Tuning the lattice parameter a of Zr2Ti4NbN7 (R-3m) by pressure

The aim was to find the pressure that brings the lattice parameter a of Zr2Ti4NbN7 (R-3m) to 3.067 Å, within 0.002 Å. I calculated it with rSCAN in VASP. Calculations are possible at 0, 3, 6 and 12 GPa only, and at no other setting.

The first run, at 0 GPa, gives 3.088 Å. The current value is too high. From physics, pressure usually shortens the lattice parameters. The next setting is therefore 3 GPa, and there the value is 3.077 Å.

A straight line through the two latest runs points to about 5.7 GPa. The nearest available setting is 6 GPa, where I obtained 3.067 Å. The result meets the target of 3.067 Å within the tolerance, so the search ends after three runs.